**Target band gap within a set of crystals that contain potassium**

This report tracks a search among 13 crystals that contain potassium for a band gap of 5.25 eV within 0.20 eV, using HSE06@PBE in GPAW, one candidate per run. The crystal structures were relaxed beforehand with LDA. The mean atomic mass of each candidate is already known:

```
candidate     structure  mean atomic mass (u)
K2SnAs2S6           P-3                    49
K2PtSe2            Immm                    86
K2LiBiCl6        P4/mmm                    51
KHF2             I4/mcm                    20
KNbO3              P4mm                    36
K2ICl              R-3m                    60
KNO3                R32                    20
K5AuBiP          P6_3mc                    79
KMgSb            P4/nmm                    62
K3ICl2            P-6m2                    53
KNO3               Pmmn                    20
KNO3               Pnma                    20
K2Li8TaNbO10         P1                    26
```

The choice is guided by earlier results for crystals that contain potassium: there, a higher mean atomic mass mostly means a smaller band gap.

Run 1, K3ICl2: 4.45 eV. This is too low, so next is a crystal with a lower mean atomic mass: K2SnAs2S6, with 49 u. It gives 2.19 eV. K2SnAs2S6 breaks the rule of thumb, moving the result away from the target. So mean atomic mass is not all that counts, and the search goes on. Since the value is too low, we pick KNO3 (R32), whose mean atomic mass is lower at 20 u. The result is 5.20 eV. The target of 5.25 eV is met, and the search ends with this crystal.